## Searching crystals of space group I-42m that contain sulfur for a target elastic constant C11

This section searches 9 crystals of space group I-42m that contain sulfur for an elastic constant C11 of 87 GPa, with a tolerance of 1 GPa. Each candidate is calculated in turn with PET-OMAD-S using UPET. The volume per atom of the candidates, as obtained in earlier calculations, is summarised in the following table.

| candidate | volume per atom (Å³) |
|---|---|
| Cu2ZnSnS4 | 19.39 |
| Al2CuAgS4 | 19.29 |
| ZnCu2GeS4 | 18.17 |
| Cu3PS4 | 16.74 |
| TiZnCu2S4 | 18.34 |
| GaInCu2S4 | 19.46 |
| Sc2CuAgS4 | 21.58 |
| Li2ZnSnS4 | 20.73 |
| Hf3SnS8 | 20.06 |

Among crystals of space group I-42m that contain sulfur, a larger volume per atom mostly goes with a smaller value of elastic constant C11, according to earlier results. The search makes use of this. First, Al2CuAgS4 is calculated, giving an elastic constant C11 of 102 GPa. Because the result is too high, Hf3SnS8 is calculated next. Its volume per atom of 20.06 Å³ is larger, and it yields 168 GPa. With Hf3SnS8, the result moved away from the target. The volume per atom is therefore not all that counts, and further candidates are needed. To bring the value down, the next candidate is Sc2CuAgS4, with a larger volume per atom of 21.58 Å³. Its result is 87 GPa. This crystal fulfils the condition, which concludes the search.